Screening crystals of two elements for a crystal with a given density

Using PBE in the unnamed code, we calculate the density of 13 crystals of two elements one by one until a value of 4.08 g/cm³, within 0.40 g/cm³, turns up.

Here are the candidates with their known mean atomic masses:

```
candidate,structure,mean atomic mass (u)
Al2H,R-3m,18.32
Si4Ge,P6_3/mmc,36.99
Sn3I2,P-3m1,121.99
LiH3,P6_3/mmc,2.49
MnH4,Fm-3m,11.79
GeN,Imm2,43.32
YP,zinc blende,59.94
Re2B,Pnnm,127.74
LiAg4,Pm-3m,87.68
Ge2Se,R3m,74.74
Hg2Se,P-3m1,160.05
B3As5,P4/mmm,50.88
Co2Si,P4/mmm,48.65
```

Earlier results for crystals of two elements point to a trend. A higher mean atomic mass mostly comes with a higher density, so we pick candidates accordingly.

We start with Al2H. Its density comes out as 1.33 g/cm³. The result is below the target, which points to a crystal with a higher mean atomic mass. For Co2Si, with a mean atomic mass of 48.65 u, the value obtained is 6.45 g/cm³. Drawing a straight line through the two latest results gives a mean atomic mass of about 34.61 u. We take Si4Ge, at 36.99 u the closest of those left, and get 3.94 g/cm³. The result is close enough to 4.08 g/cm³, so we have found the crystal we were after.